### Minimum direct gap of AlGaIn2O6 (R3) as a function of biaxial strain in the (11-20) plane

Calculations with PBEsol in VASP are used to find the biaxial strain in the (11-20) plane at which the minimum direct gap of AlGaIn2O6 (R3) comes to 2.14 eV, allowing a deviation of 0.01 eV. Calculations can be performed only at the following settings: 0, +0.5, +1 and +1.5 %.

The first run, at +0.5 %, gives 2.24 eV.

The result lies above the target. To establish which way to move, a second run is made at +1 %, yielding 2.18 eV.

According to a straight line through the last two points, the target lies at about +1.33 %. Of the available settings, +1.5 % is nearest. It yields 2.12 eV.

The target of 2.14 eV lies between the results for the neighbouring settings +1 % and +1.5 %, but neither result is within the tolerance. The closer of the two is +1.5 %, with 2.12 eV. A straight line between the two results reaches the target at about +1.33 %.